# Worked example: tuning the lattice parameter c of BaO2 (Pnma) through the pressure

Suppose we need BaO2 (Pnma) with a lattice parameter c of 4.28 Å, within 0.01 Å. Which pressure achieves this? Calculations with PET-MAD-S 1.6 in UPET 0.3.1 will tell. Calculations are available only at the following settings: 0, 1.5, 3 and 4.5 GPa.

At 0 GPa, the first result is 4.32 Å. The value so far is too high. Because pressure usually shortens the lattice parameters, the next setting should lie on the side this indicates, so we try 3 GPa. It gives 4.25 Å. A straight line through the last two runs reaches the target at about 1.7 GPa. The nearest available setting is 1.5 GPa, which gives 4.28 Å. Since this result is within the tolerance of the target, no further run is needed.